For YbWSnO6 (P4mm), the lattice parameter c is to be brought to 7.87 Å, within 0.01 Å, by choice of pressure. Each run is a calculation with r2SCAN in the unnamed plane-wave code. The calculations are restricted to the settings 0, 3, 6 and 9 GPa.

The first run, at 0 GPa, gives 8.00 Å. With the value too high, the next setting is chosen on the side indicated by physics: pressure usually shortens the lattice parameters. This gives 6 GPa, with the result 7.91 Å. From the last two runs, a straight line puts the target near 8.7 GPa. Taking the closest setting, 9 GPa, gives 7.87 Å. The result lies within the tolerance, and the search stops here, after three runs.